The question addressed here is which of 14 crystals of space group Pmm2 reaches a formation energy of -1.569 eV/atom, with a tolerance of 0.100 eV/atom. It is answered by calculating the formation energy with PBE in Quantum ESPRESSO, candidate by candidate.

The mean atomic mass of each candidate is already known and is listed below.

\begin{tabular}{lr}
\hline
candidate & mean atomic mass (u) \\
\hline
CsRbNa4B2O6 & 31 \\
KScZr2O6 & 36 \\
SiSn & 73 \\
ZrTiSi2 & 49 \\
W3SeO12 & 51 \\
Sc6AlGaN8 & 30 \\
GaInAsP & 73 \\
ZnCd2SnO4 & 59 \\
TiWCN & 64 \\
CuAg5Sn2 & 105 \\
InCuAgAu & 121 \\
Mg2ScTaO6 & 37 \\
AlGaSbP & 62 \\
AuSn2BiO6 & 74 \\
\hline
\end{tabular}

The search is guided by earlier results for crystals of space group Pmm2: in these, a higher mean atomic mass is mostly accompanied by a higher formation energy.

GaInAsP is taken as the starting candidate, and its formation energy is found to be -0.286 eV/atom. With the value too high, KScZr2O6 is chosen next for its lower mean atomic mass of 36 u. The calculation returns -3.037 eV/atom. A straight line through the last two results puts the target at a mean atomic mass of about 56 u. Among the remaining candidates, ZnCd2SnO4 comes nearest, with 59 u, and it gives -1.108 eV/atom. Linear estimation from the two latest results points to a mean atomic mass near 54 u. The remaining candidate closest to this is W3SeO12 (51 u), for which the result is -1.589 eV/atom. With this result inside the tolerance, the crystal sought has been found after four runs.